In this exercise, the strain along [100] under uniaxial stress is varied until the volume per atom of AlGaB2N4 (Amm2) lies within 0.01 Å³ of 8.29 Å³. The volume per atom is calculated with vdW-DF-cx in SIESTA 5.4.2. For this exercise, the available settings are limited to -1, 0, +1 and +2 %.

A first calculation at +2 % yields 8.46 Å³. So far the result is too high, and it is known that stretching a crystal usually gives it more volume. The search therefore continues with +1 % and obtains 8.40 Å³.

Drawing a straight line through the last two results gives an estimate of about -0.8 %. We run at -1 %, the nearest available setting, and get 8.29 Å³. That is close enough to 8.29 Å³ to lie within the tolerance, so the search stops after three runs.